The task is to find which of 16 crystals of space group I422 that contain copper has a density of 8.6 g/cm³, give or take 0.2 g/cm³. Each candidate is calculated in turn with PBEsol, using VASP 6.6.1. The mean atomic mass of every candidate is already known and is listed in the table below.

```
candidate  mean atomic mass (u)
Ga4CuIr                   89.11
CuPt4Ir                  172.68
Al4CuRu                   45.42
Cd4CuRh                  102.68
Al4CuRh                   45.73
Al4CoCu                   38.40
NaCuB2Te4                 77.32
ZnAl4Cu                   39.48
In4CuAu                  119.97
Al4CuAu                   61.41
In4CuPd                  104.87
In4CuAg                  105.12
Al4CuIr                   60.62
Na4MgCu                   29.97
Al4CuPt                   61.09
In4NiCu                   96.92
```

Among crystals of space group I422 that contain copper, a higher mean atomic mass has mostly gone together with a higher density in earlier results, and the search makes use of this. The calculation for Al4CuIr, the first candidate, gives 6.7 g/cm³. To bring the value up toward the target, we take NaCuB2Te4, with a higher mean atomic mass of 77.32 u. Its result is 6.0 g/cm³. The result for NaCuB2Te4 moved away from the target, against the rule of thumb, so the mean atomic mass is not all that counts. The search goes on. Since the value falls short, the search moves to Cd4CuRh, whose mean atomic mass of 102.68 u is higher. It gives 9.2 g/cm³. Joining the last two results with a straight line points to a mean atomic mass near 97.93 u. The closest remaining candidate is In4NiCu, at 96.92 u, which yields 8.7 g/cm³. This result is within the tolerance, and so this crystal is the answer to the search.